A search among crystals of space group P-3m1 for a prescribed maximum zone-centre phonon frequency without LO shift

Which of 11 crystals of space group P-3m1 has a maximum zone-centre phonon frequency without LO shift of 569 cm⁻¹, within 10 cm⁻¹? To answer this, the maximum zone-centre phonon frequency without LO shift is calculated candidate by candidate at the PET-OMat-S level using UPET 0.3.1. Previously computed values of the bulk modulus are collected for all candidates in the following table.

\begin{tabular}{lr}
\hline
candidate & bulk modulus (GPa) \\
\hline
ZrPdTe4 & 30.13 \\
CoIr2Si6 & 171.85 \\
Zr2MoN3 & 250.49 \\
TaMoN2 & 341.32 \\
Cd2SnS3 & 62.70 \\
TiMoN2 & 298.61 \\
Nb4Cr2C3 & 203.47 \\
SnPb2S3 & 54.00 \\
HfVN2 & 233.30 \\
LiCu4S4 & 52.10 \\
AgPtSn2 & 67.35 \\
\hline
\end{tabular}

Previous results for crystals of space group P-3m1 reveal a positive correlation: those with a higher bulk modulus mostly exhibit a higher maximum zone-centre phonon frequency without LO shift. This informs the order of evaluation.

1. We begin with ZrPdTe4, for which the maximum zone-centre phonon frequency without LO shift is 218 cm⁻¹.
2. As this falls short of the target, a crystal with a higher bulk modulus is chosen next: Zr2MoN3, with 250.49 GPa, which gives 520 cm⁻¹.
3. From a linear estimate through the last two points, the target should lie at a bulk modulus of approximately 286.24 GPa. We therefore calculate TiMoN2 (298.61 GPa), the nearest remaining candidate, obtaining 562 cm⁻¹.

Agreement with 569 cm⁻¹ is achieved within the tolerance, identifying this crystal as the one sought.